At which strain along [0001] under uniaxial stress does the uniaxial stress of Zn (hcp) come to -1.278 GPa, within 0.300 GPa? We answer this with PBEsol calculations in the unnamed code. Calculations are available only at -2, -1, +1 and +2 %.

The calculation at +2 %, the starting point, gives 2.890 GPa.

It is known that more stretching needs more tensile stress. As the result was too high, the search moved to -1 % and obtained -1.449 GPa.

With this, the search for -1.278 GPa is complete after two runs.